The formation energy of 9 crystals that contain iodine is calculated one candidate after another with PET-OMAD-S in UPET 0.3.1, until one is within 0.0400 eV/atom of −1.5829 eV/atom. The table below lists the mean nearest-neighbour distance of each candidate, taken from earlier calculations.

```
candidate      structure  mean nearest-neighbour distance (Å)
Rb3LiI4            Pm-3m                               3.5411
Ba4I7Cl               Pm                               3.3758
CsK3I4             Pm-3m                               3.6088
Cs2AgBiI6         P4/mmm                               3.1799
CsCdIBr2          P4/mmm                               3.0194
TlBiI4              Cmmm                               3.1061
Li2HgI4            P-42m                               2.7462
Hf2Si2PI            P4mm                               2.6491
AgAu3Hg4Te4I4         Pm                               2.7145
```

For crystals that contain iodine, earlier results indicate that the formation energy is mostly lower when the mean nearest-neighbour distance is larger. This rule guided the next choice. The first candidate is CsCdIBr2, with a formation energy of −1.2543 eV/atom. Because the result is too high, TlBiI4 is calculated next, as its mean nearest-neighbour distance of 3.1061 Å is larger. It gives −0.6059 eV/atom. The value for TlBiI4 is further from the target than expected from its mean nearest-neighbour distance, which shows that mean nearest-neighbour distance is not all that counts. Because the result is too high, CsK3I4 is calculated next, as its mean nearest-neighbour distance of 3.6088 Å is larger. It gives −1.5839 eV/atom. The result matches the target of −1.5829 eV/atom, so this is the crystal sought. The search took three runs.